To find the biaxial strain in the (0001) plane at which Zr (hcp) has a mean nearest-neighbour distance of 3.1404 Å (within 0.0040 Å), I did a series of ADP runs with LAMMPS. Bear in mind that the only settings available for runs are -3.6, -2.4, -1.2 and 0 %.

At 0 %, the starting point, the result was 3.1833 Å. Because stretching a crystal usually moves its atoms apart, a value that is too high tells you which side of the range to search. I therefore went to -1.2 % and got 3.1765 Å. Since the value moved towards the target without reaching it, I carried on in the same direction to -2.4 %, which gave 3.1379 Å. That falls within the tolerance, so no further runs were needed.